Calculations with PBE (CP2K 2026.2) were run on one candidate after the other to find which of 10 films that contain carbon has an electron affinity of 4.1 eV, with a tolerance of 0.1 eV. For reference, the table below lists the band gap of all candidates, taken from earlier calculations.

```
candidate              crystal structure                    film  band gap (eV)
K3Ca3Se2C3O7F3(11-20)                  –  8 Å, Se at the surface          2.670
Y3C2I(11-20)                       P-3m1                   7.5 Å          0.531
SiGe2C(11-20)                       P3m1                   7.2 Å          0.208
Si2GeC(010)                           Cm                   3.4 Å          0.861
Rb2PdC2(11-20)                     P-3m1                   5.5 Å          0.847
BaCO3(11-20)                         R3m                  10.8 Å          3.919
Al2CS(11-20)                         R3m                   3.5 Å          1.889
LiBC5(010)                          Amm2                  11.5 Å          0.324
Si3GeSnC3(11-20)                    P3m1                   3.4 Å          0.725
SiGe6C(11-20)                       P3m1                   3.9 Å          0.513
```

In earlier results for films that contain carbon, a larger band gap usually came with a smaller electron affinity. Candidates were selected with this in mind.

For K3Ca3Se2C3O7F3(11-20), the first candidate, the result is 2.1 eV. Below target. Next is Si2GeC(010), chosen for its smaller band gap (0.861 eV), with the result 4.1 eV. Hence this crystal is the one being looked for, and no further candidates need to be examined.